The question here: at what biaxial strain in the (001) plane does the density of TiVO4 (Pc) reach 4.296 g/cm³, within 0.009 g/cm³? We answer it with PBE calculations in VASP. Calculations can be done at 0, +0.75, +1.5 and +2.25 % and at no other settings.

The first run, at 0 %, gives 4.315 g/cm³.

The current value is too high. From physics, stretching a crystal usually lowers its density, so the search moves on to +0.75 %. The result is 4.272 g/cm³. So the search ends without a match. Between 0 % and +0.75 % the result crosses 4.296 g/cm³, yet both results miss the tolerance. We report 0 %, which gives 4.315 g/cm³, as the closest. A linear estimate puts the target at about +0.33 %.